Worked exercise: from a list of 10 films with (11-20) faces that contain nitrogen, identify one with a band gap of 2.76 eV, give or take 0.10 eV. The calculations use r2SCAN in VASP 6.6.1 and are done one by one.

From earlier calculations, the mean nearest-neighbour distance of each candidate is already known, as listed below.

| candidate | crystal structure | film | mean nearest-neighbour distance (Å) |
|---|---|---|---|
| GdInN2(11-20) | R-3m | 3.5 Å | 2.144 |
| Al2InPN2(11-20) | P3m1 | 5.2 Å | 1.962 |
| ScAlN2(11-20) | R3m | 6.6 Å | 1.894 |
| Ga2AsN(11-20) | R3m | 7.2 Å | 2.041 |
| CaCN2(11-20) | R-3m | 5.6 Å | 1.509 |
| Zr2CN(11-20) | R-3m | 6.5 Å | 2.156 |
| AlGaPN(11-20) | P3m1 | 7.0 Å | 1.978 |
| WN(11-20) | WC type | 7.1 Å | 2.135 |
| MgSiN2(11-20) | R-3m | 5.7 Å | 1.831 |
| TaNbN2(11-20) | P-6m2 | 5.9 Å | 2.107 |

Earlier results for films with (11-20) faces that contain nitrogen show that those with a larger mean nearest-neighbour distance mostly have a smaller band gap. We use this to guide the choice. The search opens with CaCN2(11-20), which gives 2.92 eV. Since the value is too high, we choose MgSiN2(11-20), with a larger mean nearest-neighbour distance of 1.831 Å, and obtain 2.73 eV. This is the crystal that meets the target of 2.76 eV, and we stop after two runs.